**A crystal with the wanted heat capacity at 300 K among crystals that contain arsenic**

The target was a heat capacity at 300 K of 22.7 J/(K·mol of atoms), within 0.1 J/(K·mol of atoms). The candidates were 10 crystals that contain arsenic. I calculated one at a time, with PBEsol in VASP. The mean atomic mass is already known for every candidate. Here it is:

```
candidate	mean atomic mass (u)
Ga2AsP (P-4m2)	61.3
Al3SbAsP (Cm)	51.4
In3SbAs2 (I-4m2)	102.7
TaSiAs (P4/nmm)	94.7
GaAl3As4 (Pm)	56.3
GaIn3As4 (P-4m2)	89.2
AlInAs2 (R3m)	72.9
Al4SbAs2P (P-42m)	51.3
AlGa2SbAs2 (I-4m2)	73.0
MgSnAs2 (I-42d)	73.2
```

Among crystals that contain arsenic, a higher mean atomic mass mostly goes with a higher heat capacity at 300 K. That guides the choice here. First up was MgSnAs2. The result was 23.4 J/(K·mol of atoms). The value was too high, so the next candidate needed a lower mean atomic mass. Al3SbAsP has 51.4 u. Its result was 21.9 J/(K·mol of atoms). From the last two results, a linear estimate suggests a mean atomic mass of about 63.0 u. So I ran Ga2AsP, whose mean atomic mass of 61.3 u is closest. That gave 22.7 J/(K·mol of atoms). This one fits, so I stopped here.